This brief seeks the strain along [1-100] under uniaxial stress that brings the density of YGaFe3Bi (P-6m2) to 8.606 g/cm³ within 0.010 g/cm³, using PBEsol in GPAW. Calculations are restricted to -1.5, 0, +1.5 and +3 %, with no values in between.

At −1.5 %, the first result is 8.747 g/cm³. So far the value is too high. It is known that stretching a crystal usually lowers its density. Accordingly, +1.5 % is tried next and gives 8.610 g/cm³. The run at +1.5 % gives 8.610 g/cm³, which meets the target of 8.606 g/cm³.